The biaxial strain in the (10-10) plane is sought at which SrGaSiH (P3m1) has a mean nearest-neighbour distance of 2.1073 Å (tolerance 0.0010 Å). Runs are done with MS2 in GPAW 26.7.0. Only -2.4, -1.2, 0, +1.2 and +2.4 % are available as settings for the runs.

Run 1 at 0 %: 2.1263 Å.

The result so far is too high, and stretching a crystal usually moves its atoms apart. On that basis the search continues with −2.4 %, which returns 2.1067 Å. This agrees with the target within tolerance, which ends the search.